Which of 11 crystals of space group P6_3/mmc that contain chlorine has a volume per atom of 30.6 Å³, within 0.6 Å³? The volume per atom is calculated for one candidate at a time with PBE in VASP 6.6.1. The mean atomic mass of each candidate is already known:

| candidate | mean atomic mass (u) |
|---|---|
| CsCaCl3 | 55.9 |
| CaHCl | 25.5 |
| RbNiCl3 | 50.1 |
| CsPdCl3 | 69.1 |
| CsMgCl3 | 52.7 |
| CsCoCl3 | 59.6 |
| CsCuCl3 | 60.6 |
| AuCl | 116.2 |
| RbCl | 60.5 |
| CaClF | 31.5 |
| RbVCl3 | 48.6 |

Earlier results for crystals of space group P6_3/mmc that contain chlorine show that those with a higher mean atomic mass mostly have a larger volume per atom, which guides the choice of candidates.

Starting with CsCaCl3, the result is 34.9 Å³.

To lower the result, RbVCl3, with a lower mean atomic mass of 48.6 u, is calculated next: 27.6 Å³.

A straight line through the last two results puts the target at a mean atomic mass of about 51.6 u. Of those left, CsMgCl3 comes nearest (52.7 u) and gives 30.1 Å³.

It is thus the crystal sought, found after three runs.